Finding the biaxial strain in the (0001) plane that gives Ti3NbN4 (R-3m) a chosen volume per atom

Here we look for the biaxial strain in the (0001) plane at which the volume per atom of Ti3NbN4 (R-3m) equals 9.77 Å³, within 0.03 Å³, based on PBEsol calculations in Quantum ESPRESSO 7.5. Runs are available only at the following settings: 0, +1.5, +3 and +4.5 %.

The search starts at 0 %, which gives 9.60 Å³. Going to +3 % is the natural next step, because the value is too low and stretching a crystal usually gives it more volume. The run at +3 % gives 9.93 Å³.

A linear estimate based on the last two runs suggests +1.5 %. Since +1.5 % is the nearest setting available, that is where the next run goes. It gives 9.77 Å³. This is close enough to 9.77 Å³, so no further runs are needed.

Each run described above appears in the table below, in the order in which it was carried out.

<table>
<tr><th>strain (%)</th><th>volume per atom (Å³)</th></tr>
<tr><td>0</td><td>9.60</td></tr>
<tr><td>3</td><td>9.93</td></tr>
<tr><td>1.5</td><td>9.77</td></tr>
</table>